This search looked among 10 crystals of three elements for one with an elastic constant C13 of 18.6 GPa, within 3.0 GPa, calculating one candidate after another with PBEsol in VASP 6.6.1.

The table below lists the volume per atom of each candidate, taken from earlier calculations.

| candidate | volume per atom (Å³) |
|---|---|
| NbCo2Pt (P4/mmm) | 12.847 |
| RbZnCl3 (P6_3/mmc) | 25.127 |
| NaSnSb (P6_3mc) | 31.003 |
| Sn2SeS (R-3m) | 24.947 |
| Al6AsP5 (P3m1) | 20.858 |
| GaInAs2 (P3m1) | 25.447 |
| CaCd2As2 (P-3m1) | 23.517 |
| KCu2Se2 (I4/mmm) | 20.739 |
| Ga2InN3 (P3m1) | 12.705 |
| Ca4PdS6 (R-3c) | 20.788 |

The choice was guided by earlier results for crystals of three elements, in which a larger volume per atom mostly went with a lower elastic constant C13.

1. CaCd2As2 came first and gave an elastic constant C13 of 30.8 GPa.
2. Too high, so the search moved to a larger volume per atom, choosing Sn2SeS at 24.947 Å³. It gave 46.0 GPa.
3. Against the rule of thumb, Sn2SeS took the result further from the target. The volume per atom was clearly not the only factor, and the search continued. Since the value exceeded the target, GaInAs2, with its larger volume per atom of 25.447 Å³, was taken next, giving 30.9 GPa.
4. The value was above the target. A larger volume per atom was needed, and NaSnSb, at 31.003 Å³, gave 17.6 GPa.

Its result matched 18.6 GPa within the tolerance, which made it the crystal looked for.